We search 11 crystals of space group Fmm2 that contain tin for a lattice parameter c of 11.19 Å, within 0.07 Å, calculating one candidate at a time with GFN1-xTB in tblite.

The mean atomic mass of each candidate is already known and listed below.

| candidate | mean atomic mass (u) |
|---|---|
| Si4GeSn3 | 68 |
| Si9Ge2Sn | 43 |
| Si3Ge4Sn | 62 |
| SiGe2Sn | 73 |
| Si2Ge4SnPb | 84 |
| SiSn3 | 96 |
| SiGe4Sn3 | 84 |
| Si4Ge3Sn | 56 |
| Si2GeSn | 62 |
| Si2Ge3Sn3 | 79 |
| Si3Sn | 51 |

Within crystals of space group Fmm2 that contain tin, earlier results link a higher mean atomic mass to a larger lattice parameter c in most cases. This points the search to the next candidate.

We begin with Si4GeSn3. Its lattice parameter c comes out as 11.76 Å. This is too high, so a crystal with a lower mean atomic mass is next: Si4Ge3Sn, with 56 u. It gives 11.42 Å. The last two results, joined by a straight line, reach the target at a mean atomic mass of about 48 u. Next comes Si3Sn, the closest left at 51 u, which gives 10.29 Å. No crystal meeting the condition was found in three runs. Taken together with the guiding rule, the results narrow the wanted mean atomic mass to the interval between 51 u and 56 u. The untried candidates all lie outside it, so the search ends. The closest value obtained was 11.42 Å, for Si4Ge3Sn.